We require a crystal, from 12 crystals that contain zirconium, whose formation energy is -3.52 eV/atom (tolerance 0.10 eV/atom). Each candidate is calculated in turn with CP2K at the PBE level. Earlier calculations give the following values of mean nearest-neighbour distance for the candidates.

```
candidate  structure  mean nearest-neighbour distance (Å)
ZrHfO4          Pmmn                                2.069
ZrTiPdSi3       Amm2                                2.628
ZrHf3O8        P-42m                                2.053
ZrTi3Si4        Pmmm                                2.643
ZrHfGe2         Immm                                2.761
Ba2ZrVO6      P4/mmm                                2.189
ZrHf2TiO8      I-42m                                1.979
Zr2Pb3S7      I4/mmm                                2.634
Sr2ZrHfO6       Pmma                                2.180
ZrSiGe2         Amm2                                2.544
ZrNb3Si4        Pmm2                                2.627
ZrHfTi2O8        I-4                                1.904
```

In crystals that contain zirconium, earlier calculations show the formation energy tending to be higher when the mean nearest-neighbour distance is larger. Candidates are chosen with this in mind.

The first candidate is ZrHfGe2, with a formation energy of -0.55 eV/atom. Being too high, this points towards a smaller mean nearest-neighbour distance. The candidate Sr2ZrHfO6, with a mean nearest-neighbour distance of 2.180 Å, gives -3.37 eV/atom. Since the value is too high, the search moves to a smaller mean nearest-neighbour distance and takes ZrHf3O8 (2.053 Å), which yields -3.53 eV/atom. That identifies the crystal sought. The search is complete after three runs.